# Selecting from crystals that contain magnesium by minimum direct gap

Among 11 crystals that contain magnesium, which reaches a minimum direct gap of 1.43 eV to within 0.10 eV? Calculations with VASP 6.6.1 at the PBE level, one crystal at a time, decide it.

The volume per atom of each candidate is known from earlier calculations and listed below.

| candidate | structure | volume per atom (Å³) |
|---|---|---|
| Mg2HfTiO6 | P4/mmm | 12.5 |
| Mg3Cd5Te8 | Pm | 35.6 |
| Mg2Zr3O8 | P6_3mc | 12.9 |
| MgHfTa2O8 | C2 | 11.3 |
| MgZn3S4 | Cm | 20.9 |
| Mg6Te5Se | P3m1 | 33.1 |
| MgO | rock salt | 9.6 |
| Mg3ZnO4 | P-43m | 12.2 |
| Mg3Cd5Te8 | Cm | 35.6 |
| Mg2Cd2HgS5 | P3m1 | 25.0 |
| MgTi2GeO6 | R3 | 11.3 |

Earlier results for crystals that contain magnesium show that those with a larger volume per atom mostly have a smaller minimum direct gap, which guides the choice.

First up is Mg3ZnO4: 2.65 eV. Too high. Next is MgZn3S4, with the larger volume per atom of 20.9 Å³, giving 2.26 eV. Since the value is too high, we pick Mg2Cd2HgS5 with its larger volume per atom (25.0 Å³) and obtain 0.70 eV. After three runs, the search stops without a find. Going by the results and the search rule, the volume per atom should be between 20.9 Å³ and 25.0 Å³, and none of the remaining candidates has a value in that range. The closest was Mg2Cd2HgS5, with 0.70 eV.